The question is at which biaxial strain in the (100) plane the mean nearest-neighbour distance of Ga3In5Sb5P3 (Pm) reaches 2.5486 Å, within 0.0020 Å. Calculations with PET-OMAD-S in UPET 0.3.1 answer it. Calculations are available only at -1.2, 0, +1.2 and +2.4 %.

The initial run at 0 % yields 2.5602 Å.

The result is too high, and because stretching a crystal usually moves its atoms apart, the search moves to -1.2 %, where the value is 2.5497 Å.

This lies within the tolerance, and the search ends after two runs.